# Selecting from crystals of space group I-4m2 by volume per atom

I wanted to find which of 13 crystals of space group I-4m2 has a volume per atom of 24.256 Å³, within 0.500 Å³, calculating the volume per atom for one candidate at a time with PBE+D3 in SIESTA 5.4.2. Known mean atomic mass of the candidates:

```
candidate   mean atomic mass (u)
ZnHg4Se5                     126
AlGa4SbAs4                    73
Al2GaAsP2                     43
Zn7Se2S5                      55
AlGa4As4P                     64
Ga3SbAs2                      80
ZnHg4S5                      103
AlGa4As4N                     62
Mg2CdHg2S5                    72
GaIn2As3                      87
Cd7Se2S5                      79
ZnHg4Te5                     151
AlIn2Sb3                     104
```

Earlier results for crystals of space group I-4m2 link the two properties: a higher mean atomic mass mostly means a larger volume per atom. I pick the candidate accordingly.

1. My first calculation was for ZnHg4Te5. It gave 34.682 Å³.
2. Since the value exceeds the target, I took Ga3SbAs2, whose mean atomic mass is lower at 80 u. The result was 25.642 Å³.
3. Linear estimate: mean atomic mass of about 69 u. Nearest remaining candidate: Mg2CdHg2S5, 72 u. Result: 24.568 Å³.

That matches the target of 24.256 Å³ within the tolerance, so this is the crystal I was after.